Finding the thickness of a film with (10-10) faces that gives MnSb (NiAs type) a chosen net spin moment per atom

For MnSb (NiAs type), a net spin moment per atom of 1.71 μB is targeted, with a tolerance of 0.01 μB. The thickness of a film with (10-10) faces is varied, and each setting is calculated with PBE in GPAW. Runs could be carried out at 3.5, 7.1, 10.6 and 14.2 Å and at no other setting.

At 3.5 Å, the result is 1.76 μB.

The first run was made at an extreme setting. Its result was too high. This left only the settings on one side as candidates. The next choice was 7.1 Å, which gave 1.71 μB. This result lies within the tolerance, so the search ends here.